**Finding the strain along [100] under uniaxial stress that gives Ta3W2 (Fmmm) a chosen volume per atom**

The aim here is to find the strain along [100] under uniaxial stress that gives Ta3W2 (Fmmm) a volume per atom of 17.07 Å³, within 0.01 Å³. All runs use r2SCAN, in the unnamed code. Values can be obtained at -3, -2, -1 and 0 %, but not in between.

Starting at −3 %, the value is 16.93 Å³. The result so far is too low. Since stretching a crystal usually gives it more volume, the next setting is −1 %. It gives 17.02 Å³. A straight line through the last two points crosses the target at about +0.1 %. The run at 0 %, the nearest setting, gives 17.07 Å³. This meets the target of 17.07 Å³ within the tolerance. The search is complete.